The aim is to find the share of In replaced by Al at which the longitudinal speed of sound of In6As5P (Pm) reaches 5.45 km/s, within 0.08 km/s. Calculations with PET-MAD-S 1.6 in UPET 0.3.1 answer this. Runs were possible only at the settings 16.7, 66.7, 83.3 and 100 %.

The starting point is 66.7 %. It gives 5.12 km/s. The result is below the target. With only one point, the direction is unknown. A run at 83.3 % gives 5.49 km/s. The result falls within the tolerance. In total, the search took two runs. An interpolation between the runs places an exact value of 5.45 km/s near 81.5 %.